**Nb2C (CdI2 type): finding the thickness of a film with (10-10) faces that gives a chosen density of states near the Fermi level**

The target is a density of states near the Fermi level of 0.56 states/eV per atom for Nb2C (CdI2 type), to within 0.01 states/eV per atom. Runs with revPBE in SIESTA at different values of the thickness of a film with (10-10) faces are used to locate it. Structural relaxation had been done separately, with PBE, prior to the calculations reported here. The calculations are restricted to the following settings: 5.4, 10.9, 16.3 and 21.7 Å.

Starting at 16.3 Å, we obtain 0.59 states/eV per atom. The value is above the target. Since one run alone does not indicate the direction, we try 10.9 Å, which gives 0.64 states/eV per atom.

The last step went the wrong way, so the next run is at 21.7 Å, on the other side. It gives 0.56 states/eV per atom. This is within the tolerance of the target, so the search ends here.

The complete set of runs, in order of execution, is given in the table that follows.

\begin{tabular}{lr}
\hline
thickness (Å) & DOS within 0.2 eV of the Fermi level (states/eV per atom) \\
\hline
16.3 & 0.59 \\
10.9 & 0.64 \\
21.7 & 0.56 \\
\hline
\end{tabular}